For MgPb2Se3 (P-3m1), the question is which biaxial strain in the (0001) plane gives an in-plane stress of 1.7 GPa within 0.2 GPa. It is answered with PET-OMat-S calculations, run in UPET. Calculations can be run only at the settings -2.4, -1.2, +1.2 and +2.4 %, so the answer has to be taken from among these values.

A first run is made at +1.2 %. It gives 0.8 GPa.

It is known that more stretching needs more tensile stress. As the value obtained so far is too low, the search moves to +2.4 %, and the result there is 1.6 GPa.

Since this falls within the tolerance, the search is complete after two runs.